# Pressure required for a target lattice parameter a in W4N3 (I4/mmm)

At which pressure does the lattice parameter a of W4N3 (I4/mmm) come to 4.2371 Å, within 0.0010 Å? Calculations with r2SCAN in VASP answer this. Only the settings 0, 2, 4 and 8 GPa can be used for the calculations.

We start at 0 GPa, which gives 4.2425 Å.

So far the result is too high. It is known that pressure usually shortens the lattice parameters, and this points to 2 GPa as the next setting. That run gives 4.2368 Å. This meets the tolerance, and no further runs are needed.